Finding the thickness of a film with (11-20) faces at which AlBPN (P3m1) reaches a set band gap

Task: set the thickness of a film with (11-20) faces so that the band gap of AlBPN (P3m1) is 1.490 eV, within 0.020 eV. Method: PBEsol. Program: GPAW. These calculations start from structures relaxed with another method, PBE. Only the settings 6.3, 7.9, 9.5 and 11.1 Å can be computed.

At 6.3 Å, the first run gives 1.862 eV. The first run used a setting at one end of the range. Its value was too high. Only settings on one side remain. The next run uses 9.5 Å. It gives 1.569 eV.

The direction was right. The next run is at 11.1 Å, further along. Result: 1.479 eV. This lies within the tolerance. The search is complete after three runs.